We seek the pressure at which CoNiPt2Si2 (R3m) has a lattice parameter a of 3.78 Å, to within 0.01 Å. The lattice parameter a is calculated with PBEsol using VASP. Consider only 0, 5, 10 and 20 GPa, since runs at any other setting are not possible here.

The run at 0 GPa returns 3.83 Å. The value so far is too high. Since pressure usually shortens the lattice parameters, the next setting is 10 GPa. It gives 3.80 Å.

The line through the two most recent results meets the target at roughly 16.7 GPa. Rounded to an available setting, this is 20 GPa, giving 3.78 Å. The tolerance is satisfied, and the search is complete.